**Finding the pressure that gives Sb (R-3m) the lattice parameter c we want**

The question was at which pressure the lattice parameter c of Sb (R-3m) reaches 10.814 Å, within 0.010 Å. I answered it with PBEsol calculations in the unnamed plane-wave code. Keep in mind that the calculations can only be done at 0, 0.5, 1, 1.5 and 2 GPa.

At 0 GPa, the first result was 11.068 Å. With the current value too high, and given that pressure usually shortens the lattice parameters, the sensible next step was 0.5 GPa. It produced 10.992 Å. From a linear estimate through the last two runs, the target should be at about 1.67 GPa. At 1.5 GPa, the nearest available setting, the result was 10.864 Å. A straight line through the last two runs reaches the target at about 1.89 GPa. The nearest setting available is 2 GPa, which gave 10.807 Å. Since that falls inside the tolerance, no further runs were needed. In total it took four runs.